Finding the pressure that gives MgZnPbS3 (Imm2) a set minimum direct gap

Find, with PBE in ABINIT, the pressure that gives MgZnPbS3 (Imm2) a minimum direct gap of 1.678 eV within 0.010 eV. Runs are possible only at 0, 2, 4 and 6 GPa.

The run at 0 GPa comes out at 1.746 eV.

With the extreme setting the value is too high, which leaves settings on one side only. 4 GPa comes next and gives 1.617 eV.

Drawing a straight line through the last two results gives roughly 2.1 GPa. The closest setting, 2 GPa, yields 1.684 eV.

The target of 1.678 eV is met within the tolerance, and the search stops here.

The runs are listed below in the order in which they were made.

| pressure (GPa) | minimum direct gap (eV) |
|---|---|
| 0 | 1.746 |
| 4 | 1.617 |
| 2 | 1.684 |